Search over pressure for the target lattice parameter c of Ti2NiMo3 (P3m1)

At which pressure does the lattice parameter c of Ti2NiMo3 (P3m1) come to 13.63 Å, within 0.01 Å? Calculations with PET-OMAD-S in UPET answer this. Calculations can be carried out for 0, 2.5, 5 and 10 GPa only, and at no other setting.

At 2.5 GPa, the first result is 13.69 Å. The current value is too high. Since pressure usually shortens the lattice parameters, the next run uses 10 GPa. It gives 13.51 Å. From a straight line through the two latest results, the target falls at roughly 5.0 GPa. The closest available setting is 5 GPa. It yields 13.63 Å. The target of 13.63 Å is met within tolerance, and the search stops here.